### Using the strain along [0001] under uniaxial stress to bring the density of TiTaCo9W (P3m1) to a chosen value

What we set out to find was the strain along [0001] under uniaxial stress that brought the density of TiTaCo9W (P3m1) to 11.407 g/cm³ within 0.020 g/cm³, using r2SCAN calculations in VASP. Only the settings -2.4, -1.2, 0, +1.2 and +2.4 % are admissible for the calculations.

To begin with we ran at 0 %, and the result was 11.497 g/cm³. At this point the value was too high. We knew that stretching a crystal usually lowers its density, so we moved to +2.4 %, which gave 11.332 g/cm³. Going by a straight line through the two latest results, the target sat at roughly +1.3 %. The closest setting on offer was +1.2 %, which came out at 11.415 g/cm³. That landed within the tolerance, which ended the search.